The question is which biaxial strain in the (0001) plane brings the mean nearest-neighbour distance of Al2O3 (R-3c) to 1.858 Å within 0.002 Å. It is answered by runs with PBEsol in VASP 6.6.1. Results can be obtained at -0.75, 0, +0.75 and +1.5 % only.

The first run, at 0 %, gives 1.862 Å. So far the value is too high. It is known that stretching a crystal usually moves its atoms apart. This points to −0.75 % as the next setting. The result is 1.853 Å. The target 1.858 Å is bracketed by two neighbouring settings, −0.75 % and 0 %. Both results lie outside the tolerance. So no setting is found. The closest is 0 %, which gives 1.862 Å. Linear interpolation suggests about −0.33 %.